Among 11 crystals of two elements, the one with a volume per atom of 21.788 Å³, within 0.400 Å³, was sought. The volume per atom was calculated for one candidate at a time with RPBE in SIESTA. Each candidate's mean atomic mass, known beforehand, is shown below.

| candidate | mean atomic mass (u) |
|---|---|
| SiO2 (P3_121) | 20.03 |
| Si7Sn (R3) | 39.41 |
| SiC (zinc blende) | 20.05 |
| Sn5C (P3m1) | 100.93 |
| LiHf2 (I4/mmm) | 121.31 |
| HfO2 (P4_2/mnm) | 70.16 |
| BSb (zinc blende) | 66.28 |
| TiO2 (I4_1/amd) | 26.62 |
| RuMo (P4/mmm) | 98.51 |
| HfH2 (I4/mmm) | 60.17 |
| Hf2Cu (cubic Laves) | 140.18 |

For crystals of two elements, earlier results indicate that the volume per atom is mostly larger where the mean atomic mass is higher. This was taken into account when the candidates were chosen.

The first candidate is SiO2, whose volume per atom was calculated as 13.119 Å³.

Too low a result led to the choice of a crystal with a higher mean atomic mass, namely HfO2 (70.16 u), which yielded 13.015 Å³.

For HfO2, the value departed from the target, showing that the mean atomic mass is not all that matters. The search went on. As the value fell short of the target, LiHf2, whose mean atomic mass is higher at 121.31 u, was calculated next and gave 21.539 Å³.

This crystal is thus the one that was looked for, and no further candidates were calculated.